Finding the strain along [111] under uniaxial stress that gives WO3 (ReO3 type) a target uniaxial stress

Here we search for the strain along [111] under uniaxial stress that brings the uniaxial stress of WO3 (ReO3 type) to -2.1 GPa within 0.5 GPa, using PBE in CP2K. The available settings are -2.4, -1.2, +1.2 and +2.4 %, and no others can be used for a run.

The first run, at +2.4 %, gives 4.8 GPa. At this point the value is too high. Recall that more stretching needs more tensile stress. Following this, we move to -1.2 %, which gives -2.3 GPa. This is close enough to -2.1 GPa, so the search is complete after two runs.